Search over strain along [100] under uniaxial stress for a chosen uniaxial stress of Si13Ge3 (Cm)

The uniaxial stress of Si13Ge3 (Cm) was to be brought to 3.17 GPa, within 0.30 GPa, by choosing the strain along [100] under uniaxial stress. Each run used Tersoff in LAMMPS. Runs were possible only at -2, -1, +1 and +2 %.

At +1 %, the first run gave 1.63 GPa. The last value came out too low. As more stretching needs more tensile stress, the appropriate side was clear, and +2 % produced 3.23 GPa. As this lay within the tolerance, the search stopped here, having used two runs.